Sought is the biaxial strain in the (0001) plane at which GaIn2P3 (P3m1) has a density of 4.336 g/cm³, within 0.004 g/cm³. Calculations with GFN1-xTB in tblite are used. Calculations can be carried out only at 0, +0.5, +1 and +1.5 %.

Starting at 0 %, the result is 4.365 g/cm³. It is known that stretching a crystal usually lowers its density. With the current value too high, +1 % was therefore chosen next, and 4.309 g/cm³ was obtained. A straight line through the last two runs reaches the target at about +0.52 %. The nearest available setting is +0.5 %, which gives 4.337 g/cm³. Since the target is reached within the tolerance, the search is complete.